Tuning the density of LiMo6Se8 (R-3) through the biaxial strain in the (0001) plane

We determine, through calculations with GFN1-xTB in tblite 0.8.0, the biaxial strain in the (0001) plane at which the density of LiMo6Se8 (R-3) equals 6.80 g/cm³ within 0.02 g/cm³. Runs were possible at -4.5, -3, -1.5 and 0 % and at no other settings, which limits the question to these points.

Starting at 0 %, the calculation returns 6.53 g/cm³. The value so far was too low. Because stretching a crystal usually lowers its density, the next run used -1.5 %, which gave 6.67 g/cm³. A straight line through the last two runs reaches the target at about -2.9 %. The nearest available setting is -3 %, which gives 6.80 g/cm³. That is close enough to the target of 6.80 g/cm³, and the search is complete after three runs.